For SiO2 (rutile), we look for the strain along [100] under uniaxial stress at which the bulk modulus equals 286.85 GPa to within 1.00 GPa. Each run uses PBEsol in Quantum ESPRESSO 7.5. The setting can take the values -1, 0, +1 and +2 %, and runs at intermediate settings are not possible.

The first run, at +2 %, gives 277.77 GPa. Run one was made at the edge of the available settings. Its value was too low, which leaves settings on one side only. Setting 0 % comes next and gives 294.89 GPa.

From the last two runs, a linear estimate gives +0.9 %. At +1 %, the closest available setting, the result is 286.65 GPa. This is within the tolerance, so the search stops here.